The goal is a maximum zone-centre phonon frequency without LO shift of 801.53 cm⁻¹, within 10.00 cm⁻¹, among 12 crystals of space group R3m that contain carbon. The candidates are calculated one by one with PET-OMat-S in UPET.

For guidance, the table below gives the known mean atomic mass of each candidate.

| candidate | mean atomic mass (u) |
|---|---|
| Si4SnC5 | 29.11 |
| Si8GeC | 30.93 |
| TaVC2 | 63.98 |
| ZrWMoC2 | 79.01 |
| TiCrSiC | 34.99 |
| Ge3Sn3C2 | 74.76 |
| Al2TeC | 48.39 |
| ZrTiVC2 | 42.81 |
| TaSi6C7 | 30.97 |
| TiMoSiC | 45.98 |
| Hf2NbMoC4 | 74.23 |
| TiWSiC | 67.95 |

Since earlier results for crystals of space group R3m that contain carbon show that those with a higher mean atomic mass mostly have a lower maximum zone-centre phonon frequency without LO shift, we let the mean atomic mass guide which candidate comes next.

The first candidate is TiMoSiC, and its maximum zone-centre phonon frequency without LO shift comes out as 655.61 cm⁻¹. Because the result is too low, we choose Si4SnC5 next, whose mean atomic mass of 29.11 u is lower. Its value is 908.56 cm⁻¹. A straight line through the last two results puts the target at a mean atomic mass of about 36.25 u. Of the remaining candidates, TiCrSiC comes nearest with 34.99 u, and it gives 679.80 cm⁻¹. From a straight line through the previous two points, the target should correspond to a mean atomic mass near 31.86 u. TaSi6C7, with 30.97 u, is the closest candidate left and comes out at 876.23 cm⁻¹. The search is closed without a match. In the course of four runs, the computed results and the search rule together indicated that the crystal we want should have a mean atomic mass between 30.97 u and 34.99 u, yet none of the candidates still left to try has a mean atomic mass in that span. The closest we came was with TaSi6C7, at 876.23 cm⁻¹.